### Finding a crystal with a given electron affinity among films with (100) faces that contain oxygen

This search covers 14 films with (100) faces that contain oxygen. The target electron affinity is 3.65 eV, with a tolerance of 0.20 eV. One candidate at a time is calculated with PBE, using Quantum ESPRESSO 7.5.

The band gap of every candidate is known from earlier calculations. It is shown below.

```
candidate,crystal structure,film,band gap (eV)
LaAl2BiO6(100),I-42m,8.1 Å,2.37
LaCuSO(100),P4/nmm,6.0 Å,0.89
SnSiO4(100),Pmn2_1,9.0 Å,0.34
TiO2(100),rutile,7.0 Å,2.07
TiGeO4(100),Cmmm,16.2 Å,1.21
GeO2(100),rutile,9.0 Å,1.94
Ga2O3(100),C2/m,12.1 Å,2.04
SiO2(100),rutile,8.5 Å,4.60
HfTiO4(100),C2/m,10.2 Å,2.33
Si3S2O4(100),–,"8 Å, S at the surface",4.50
Sr2MgB2O6(100),C2/m,8.0 Å,3.17
NbAlO4(100),C2/m,5.8 Å,3.59
ZrHfO4(100),I-4m2,6.0 Å,3.69
LaNbSi2O8(100),I-4m2,6.9 Å,2.48
```

Earlier results for films with (100) faces that contain oxygen show a pattern. Those with a larger band gap mostly have a smaller electron affinity. This guides our choice among them. First, TiO2(100) is calculated. Its electron affinity is 5.68 eV. The value is too high. We therefore choose a crystal with a larger band gap. That crystal is ZrHfO4(100), with 3.69 eV. It gives 2.75 eV. Drawing a straight line through the two latest results gives a band gap of about 3.19 eV. The nearest candidate left is Sr2MgB2O6(100), with a band gap of 3.17 eV. Its result is 1.22 eV. The result for Sr2MgB2O6(100) moved away from the target. This goes against the rule of thumb. So the band gap is not all that counts. The search goes on. Since the result is too low, the next candidate has a smaller band gap. It is HfTiO4(100), whose band gap is 2.33 eV. The calculation gives 3.69 eV. This is within the tolerance of the target. This crystal is the one we were looking for.